Which of 9 crystals of space group P4/mmm has a Debye temperature of 316.8 K, within 10.0 K? I worked through them one at a time with PET-OMat-S calculations in UPET 0.3.1. I collected the volume per atom of the candidates from earlier calculations in this table:

| candidate | volume per atom (Å³) |
|---|---|
| Al5Fe3 | 12.526 |
| Mn2ZnCd | 15.499 |
| TiAgIr2 | 15.198 |
| AlSnAsSe | 22.895 |
| HgPd | 18.104 |
| CsYZr2O6 | 14.435 |
| RbSr3AsSe2 | 37.667 |
| MnCr2Fe | 11.277 |
| BaZrGa2O6 | 11.757 |

Among crystals of space group P4/mmm, a larger volume per atom has mostly gone with a lower Debye temperature in earlier results. I relied on that when picking candidates.

I began with HgPd. Its Debye temperature comes out at 192.1 K. That is too low. The next candidate has a smaller volume per atom. It is MnCr2Fe, at 11.277 Å³, and it gives 458.4 K. Linearly, the last two results point to a volume per atom of about 14.907 Å³. The nearest remaining crystal is TiAgIr2 with 15.198 Å³. It comes out at 355.9 K. A straight line through the last two results puts the target at a volume per atom of about 16.694 Å³. Of the candidates left, Mn2ZnCd comes nearest with 15.499 Å³, and it gives 313.1 K. So this crystal is the answer, after four runs.